**Screening crystals that contain caesium for a target density**

The search covers 14 crystals that contain caesium, with the goal of a density of 4.28 g/cm³ within 0.08 g/cm³. One candidate at a time is calculated with PBEsol, run in GPAW.

The mean atomic mass of each candidate is known beforehand and appears in the table below.

| candidate | structure | mean atomic mass (u) |
|---|---|---|
| Cs2PdCl4 | P4/mmm | 73.43 |
| CsK3 | P4/mmm | 62.55 |
| Cs2Ge2I3Br3 | Cm | 103.15 |
| Cs4WSnCl12 | P4/mmm | 69.98 |
| Cs4Si3Te3 | Fmm2 | 99.87 |
| Cs3CoBr5 | I4/mcm | 95.24 |
| Cs2Ca2BrCl5 | Cmmm | 60.31 |
| CsIO3 | R3m | 61.56 |
| Cs2KGaCl6 | F-43m | 58.73 |
| CsVBr3 | P6_3/mmc | 84.71 |
| CsAg2BrCl2 | Cmcm | 83.24 |
| Cs2Pb2BrCl5 | Cmmm | 93.74 |
| Cs2InAgBr6 | Fm-3m | 96.79 |
| Cs2SnPbI5Br | Pmmm | 130.61 |

The search is guided by a trend seen in earlier results for crystals that contain caesium, where a higher mean atomic mass mostly comes with a higher density. We begin with Cs2PdCl4, for which the calculation gives 3.42 g/cm³. To raise the value toward the target, we move to a higher mean atomic mass with Cs2Pb2BrCl5, whose mean atomic mass is 93.74 u. Its result is 4.29 g/cm³. This crystal meets the requirement, and the search is complete after two runs.